To find the biaxial strain in the (001) plane that gives HfO2 (Pca2_1) a minimum direct gap of 4.501 eV (within 0.002 eV), I ran a series of PBE calculations in SIESTA. Of all the settings one might want, only -1.5, 0, +1.5 and +3 % can actually be computed.

At 0 % the result is 4.495 eV. Too low so far. To see which way the value moves, a second run at +1.5 % is needed, and it gives 4.505 eV. Between the neighbouring settings 0 % and +1.5 % the result passes through 4.501 eV, but neither run lands within tolerance, so no setting qualifies. The nearest is +1.5 %, giving 4.505 eV. A linear estimate between the two places the target near +0.9 %.